Our task is to find, among 13 crystals that contain tungsten, a crystal whose formation energy is −0.6734 eV/atom, within 0.0400 eV/atom. Each candidate is calculated in turn with rev-vdW-DF2, using Quantum ESPRESSO 7.5. For each candidate, the table lists the volume per atom from earlier calculations.

```
candidate,structure,volume per atom (Å³)
WMoS4,Pmma,18.0
TaW3Te8,Imm2,25.9
NbWSe2S2,P3m1,19.9
TaWMo2Se8,P3m1,21.0
WMo3Se8,Pmm2,20.6
NbWS4,P-6m2,18.6
WSnTe4,P2/m,29.3
ZrW2MoS8,P-6m2,18.9
WMoTe4,Pmmn,25.7
NbWSe3S,P3m1,20.7
WS2,P6_3/mmc,18.0
WSbS3,P3m1,22.4
WMo3Te7S,Pm,24.9
```

We let earlier results for crystals that contain tungsten guide the choice. In those, a larger volume per atom mostly came with a higher formation energy.

The first candidate is WSbS3, and its formation energy comes out as −0.1066 eV/atom.

Too high, then, and so the next candidate should have a smaller volume per atom. We take WMoS4 (18.0 Å³) and find −1.0045 eV/atom.

The last two results, joined by a straight line, reach the target at a volume per atom of roughly 19.6 Å³. NbWSe2S2, with 19.9 Å³, is the nearest candidate left, and its result is −0.8983 eV/atom.

The value lies below the target. Moving to a larger volume per atom, we calculate NbWSe3S, whose volume per atom is 20.7 Å³, and get −0.8148 eV/atom.

A straight line through the last two results puts the target at a volume per atom of about 22.1 Å³. Among the crystals left, TaWMo2Se8 comes nearest, with 21.0 Å³, and it gives −0.6995 eV/atom.

That is close enough to the target of −0.6734 eV/atom, so this crystal is our answer.